Among 10 crystals that contain aluminium, we want one whose band gap comes to 1.7 eV, within 0.1 eV. Calculations run one candidate at a time with PBE in the unnamed plane-wave code.

Earlier calculations give the formation energy of each candidate, listed below.

```json
[
  {"candidate": "Al2Ga2SbAs3 (Fmm2)", "formation energy (eV/atom)": -0.34},
  {"candidate": "Al3Cu4AgPt2 (Cm)", "formation energy (eV/atom)": -0.34},
  {"candidate": "Al3BN4 (Cmc2_1)", "formation energy (eV/atom)": -1.13},
  {"candidate": "AlGaSbAs (R3m)", "formation energy (eV/atom)": -0.27},
  {"candidate": "AlGaIn2Se4S2 (P1)", "formation energy (eV/atom)": -0.56},
  {"candidate": "Mg2AlIn3S8 (R-3m)", "formation energy (eV/atom)": -0.90},
  {"candidate": "Y2AlN3 (C2/m)", "formation energy (eV/atom)": -1.24},
  {"candidate": "Al2NiB6 (R-3m)", "formation energy (eV/atom)": -0.01},
  {"candidate": "Al2CuAgSe4 (I-4)", "formation energy (eV/atom)": -0.61},
  {"candidate": "AlNi2Cu (P3m1)", "formation energy (eV/atom)": -0.34}
]
```

Past results for crystals that contain aluminium point the way: a higher formation energy has mostly come with a smaller band gap, and the choice follows from that. The search begins with Al3BN4. Its band gap is 3.7 eV. The result is too high, so the next formation energy should be higher. Al2Ga2SbAs3 has -0.34 eV/atom. It gives 0.6 eV. A straight line through the last two results puts the target at a formation energy of about -0.62 eV/atom. Of the candidates left, Al2CuAgSe4 comes nearest (-0.61 eV/atom), and it gives 0.8 eV. Below the target. Mg2AlIn3S8 has a lower formation energy, -0.90 eV/atom, and gives 1.7 eV. This crystal meets the requirement, which finishes the search after four runs.